Crystals that contain aluminium: screening for a given band gap on the k-point mesh

I looked for a crystal among 15 crystals that contain aluminium with a band gap on the k-point mesh of 0.92 eV, give or take 0.10 eV. Each candidate was calculated in turn with PBE+U in VASP 6.6.1. Zero stands for any gap under 0.1 eV.

Earlier calculations already give the volume per atom for all candidates. Here they are:

| candidate | structure | volume per atom (Å³) |
|---|---|---|
| Gd2Al3Co | P6_3/mmc | 19.2 |
| Eu5Al3Ga2Sn | P-6m2 | 27.3 |
| CrAl7Bi4O18 | P2 | 12.5 |
| Gd3Al3SiB2 | P6_3/mmc | 18.6 |
| EuCr4Al8 | I4/mmm | 15.9 |
| AlFe2O4 | R3m | 10.5 |
| KMnAl10O17 | R3m | 11.2 |
| MnAl2Fe2O7 | Cc | 13.2 |
| Eu4ErAl18Rh6 | F-43m | 19.9 |
| VAl2O4F | P3_2 | 12.0 |
| CrAl2CoO6 | R3 | 9.1 |
| Eu4ZrAl15 | R-3m | 20.2 |
| CsMnAlO4 | Imm2 | 18.7 |
| CaMn2Al2O7 | C2/c | 13.8 |
| AlCo3F12 | Im-3m | 13.6 |

I chose the next candidate using a trend from earlier results for crystals that contain aluminium: where the volume per atom is larger, the band gap on the k-point mesh is mostly smaller. The first candidate is EuCr4Al8, and its band gap on the k-point mesh comes out as 0.00 eV. Too low. I moved to VAl2O4F, whose volume per atom is smaller at 12.0 Å³, and got 2.33 eV. From a linear estimate over the last two runs, the volume per atom should be about 14.4 Å³. The closest remaining candidate is CaMn2Al2O7 at 13.8 Å³, which gives 0.90 eV. That matches the target of 0.92 eV within the tolerance, so this crystal is the one, found after three runs.